The task is to find a crystal among 9 crystals of space group C2/m whose formation energy is -1.6391 eV/atom. A deviation of 0.0700 eV/atom is allowed. We calculate one candidate after another with SevenNet-l3i5+D3(BJ) in SevenNet. Previous calculations provide the volume per atom for all candidates. They are listed in the following table.

```
candidate    volume per atom (Å³)
BiSbTe2S                   30.740
Mg3Bi2S2Cl8                24.554
ZrHf2S6                    21.793
ScGaCu2O4                  11.854
MgZnH4O4                    8.035
LaAlCu2O4                  13.599
Sb2Te2Se                   29.691
ScAlCu2O4                  11.345
ScInCu2O4                  13.279
```

Earlier results for crystals of space group C2/m show a trend. Those with a larger volume per atom mostly have a higher formation energy. We use this to choose the next candidate.

We start with ScInCu2O4. The result is -1.7544 eV/atom. The result is below the target. The next candidate should have a larger volume per atom. We take LaAlCu2O4, whose volume per atom is 13.599 Å³. It gives -2.0279 eV/atom. The result for LaAlCu2O4 moved away from the target. This goes against the rule of thumb. So the volume per atom is not all that counts. We continue the search. We are below the target. Next is ZrHf2S6, with a larger volume per atom of 21.793 Å³. Its result is -1.6772 eV/atom. The result is close enough to the target. This crystal is the answer.